Which share of S replaced by Se gives ZnS (rock salt) the maximum zone-centre vibration frequency we want?

At which share of S replaced by Se does the maximum zone-centre vibration frequency of ZnS (rock salt) reach 288.79 cm⁻¹, to within 5.00 cm⁻¹? Calculations with MACE-MPA-0 in MACE 0.3.16 can answer that. Here the choice is restricted: a run can be set up at 0, 16.7, 50, 83.3 and 100 %, but nowhere else.

The search opens at 83.3 %, with a result of 205.55 cm⁻¹. That is too low, and one run does not show which way to go, so a second run is made at 16.7 %. It gives 272.99 cm⁻¹. The last two points, joined by a straight line, suggest about 1 %. Taking the nearest setting, 0 %, the result is 285.90 cm⁻¹. That meets the target within the tolerance, so no further runs are needed.